Using LAMMPS and Buckingham, we sought the strain along [010] under uniaxial stress at which the uniaxial stress of TiO2 (C2/m) comes to -2.38 GPa, with a tolerance of 0.40 GPa. Runs are available only at -1.5, -0.75, +0.75 and +1.5 %.

At +0.75 %, the starting value is 2.18 GPa.

With the value too high and given that more stretching needs more tensile stress, the search continues at -1.5 %: -4.63 GPa.

From a straight line through the last two runs, the estimate is -0.76 %. The run at -0.75 %, nearest to it, gives -2.28 GPa.

That is within tolerance, so no further run is needed. The search took three runs.